## Finding the share of Sn replaced by Zn that gives SnTe (rock salt) a target density

Using VASP at the PBEsol level, we searched for the share of Sn replaced by Zn giving SnTe (rock salt) a density of 6.77 g/cm³, within 0.03 g/cm³. We can carry out calculations at 0, 25, 50, 75 and 100 %, and at no other settings.

At 0 % the result is 6.57 g/cm³. Starting from an extreme setting gave a value below the target. That leaves only the settings on one side, and 25 % comes next, at 6.66 g/cm³. A straight line through the last two runs reaches the target at about 56 %. The nearest available setting is 50 %, which gives 6.75 g/cm³. That is within the tolerance of the target, so the search stops here.